**Finding a crystal with the wanted density among crystals that contain sodium**

Using PBE in GPAW, we go through 8 crystals that contain sodium one at a time, looking for a density of 2.69 g/cm³ within 0.06 g/cm³.

Each candidate's mean atomic mass is known in advance, and the table lists it.

```
candidate,structure,mean atomic mass (u)
KNaF2,R-3m,25.02
NaF,P6_3/mmc,20.99
NaLiSe,half-Heusler,36.30
RbNaAu2,Heusler,125.60
Na3BrCl2,P-6m2,36.63
NaGaBiI,P6_3mc,107.15
NaLiGe2,C2/c,43.80
NaSr2CBr,P4mm,58.03
```

We can use a trend from earlier results. For crystals that contain sodium, the density is mostly higher where the mean atomic mass is higher.

We begin with NaSr2CBr, which gives 3.13 g/cm³. The value is too high. Going to a lower mean atomic mass, the next candidate is NaLiGe2 at 43.80 u, giving 2.70 g/cm³. That is within the tolerance, so the search is over.